At which share of Ta replaced by Nb does the band gap of Ta2O5 (Pbam) reach 4.55 eV, within 0.02 eV? We answer this with HSE06@PBE calculations in GPAW 26.7.0. Before these calculations, the structures had been relaxed with PBE, which is not the method used for the values here. We can only run the calculation at the following settings: 0, 25, 50, 75 and 100 %.

We start at 25 % and obtain 4.64 eV. Since the result is too high and one run gives no direction, we add a run at 75 %. It gives 4.47 eV. Fitting a straight line through the last two results gives about 51 %. The next run is at 50 %, as close as we can get, and it gives 4.55 eV. That is within the tolerance, and the search ends here.